The question addressed is which biaxial strain in the (111) plane brings the volume per atom of MgO (rock salt) to 9.467 Å³, within 0.050 Å³. Answers are obtained from PET-OMat-S+D3(BJ) calculations carried out in UPET 0.3.1. Calculations are available only at the following settings: 0, +1.5, +3 and +4.5 %.

The search begins at +3 %, where the result is 9.794 Å³.

The result up to this point is too high. Given that stretching a crystal usually gives it more volume, the setting +1.5 % is examined next. It gives 9.566 Å³.

The previous step went the right way without going far enough. A run at 0 %, beyond it, yields 9.338 Å³.

The settings 0 % and +1.5 % are neighbours, and the target of 9.467 Å³ lies between their results, but neither result is within the tolerance. The closer of the two is +1.5 %, with 9.566 Å³. A linear interpolation between them reaches the target at about +0.8 %.